Among 14 crystals of three elements, one is sought whose Debye temperature equals 452.6 K within 20.0 K. The candidates are calculated one after the other with PBE in VASP.

The candidates are listed below together with their known mean atomic mass.

\begin{tabular}{lrr}
\hline
candidate & structure & mean atomic mass (u) \\
\hline
AlIn2As3 & I-4m2 & 80.23 \\
AlInAs2 & R3m & 72.91 \\
Al5As2P3 & R3m & 37.77 \\
TiAlC2 & R-3m & 24.72 \\
Li2LaGa & Heusler & 55.63 \\
Na3Li2Cl5 & C2/m & 26.01 \\
MgSiO3 & R32 & 20.08 \\
Hg4Te3Se & P3m1 & 158.02 \\
Na2PdAs2 & Cmcm & 60.45 \\
Ga2CdSe4 & I-4 & 81.11 \\
Ga7As2P5 & R3m & 56.63 \\
MgMnSe2 & P-4m2 & 59.30 \\
VRuSi2 & P4/mmm & 52.05 \\
LaSc3O6 & R3 & 36.98 \\
\hline
\end{tabular}

Among crystals of three elements, the Debye temperature has in earlier results mostly fallen as the mean atomic mass rises, and the search is guided accordingly.

The first candidate is Ga2CdSe4, whose Debye temperature comes out as 212.8 K. The result lies below the target. The next choice is therefore Al5As2P3, whose mean atomic mass of 37.77 u is lower. Its result is 463.8 K. The result matches the target of 452.6 K within the tolerance, so this crystal is the one looked for, found after two runs.